## Minimum direct gap of TiO2 (I4_1/amd) as a function of biaxial strain in the (001) plane

The biaxial strain in the (001) plane required for TiO2 (I4_1/amd) to have a minimum direct gap of 3.82 eV, within a tolerance of 0.01 eV, is found through a series of G0W0@PBE calculations in VASP. The calculations start from structures that had already been relaxed with PBEsol. Calculations are available only at the settings 0, +1, +2 and +3 %.

A first calculation at +1 % yields 3.89 eV. The value is above the target, but one result cannot show how the setting should change. A second run at +2 % gives 3.82 eV. This value lies within the tolerance of the target, so the search stops here.